Using LDA in SIESTA, we calculate the effective electron mass of 9 crystals of space group P-4m2 one at a time until one reaches 0.145 mₑ, within 0.020 mₑ.

As a starting point, the following table gives the band gap of each candidate, taken from earlier calculations.

\begin{tabular}{lr}
\hline
candidate & band gap (eV) \\
\hline
LiIn3P2Te2 & 0.760 \\
Sc2AlInN4 & 1.910 \\
Na2MgZnAs2 & 0.619 \\
Zr2SiGeO8 & 4.980 \\
ZrHf3O8 & 4.215 \\
ZnCdSe2 & 0.831 \\
CdPbS2 & 0.964 \\
YGaN2 & 0.434 \\
ScGaN2 & 2.078 \\
\hline
\end{tabular}

Earlier results for crystals of space group P-4m2 show that those with a larger band gap mostly have a larger effective electron mass. This trend guides the choice among the candidates.

A first calculation on Zr2SiGeO8 yields 0.677 mₑ. Since the value is too high, we move to a crystal with a smaller band gap, namely ScGaN2 at 2.078 eV. Its result is 0.346 mₑ. Being above the target, this result leads us to ZnCdSe2, which has a smaller band gap of 0.831 eV. The calculation returns 0.072 mₑ. From a linear estimate based on the last two results, the target should lie at a band gap near 1.163 eV. The nearest remaining candidate, CdPbS2 at 0.964 eV, gives 0.337 mₑ. After four runs, the search closes without finding the crystal it was looking for. Judging from the results and the guiding rule, that crystal should have a band gap somewhere between 0.831 eV and 0.964 eV, yet no remaining candidate lies in this interval. The nearest value obtained was 0.072 mₑ, for ZnCdSe2.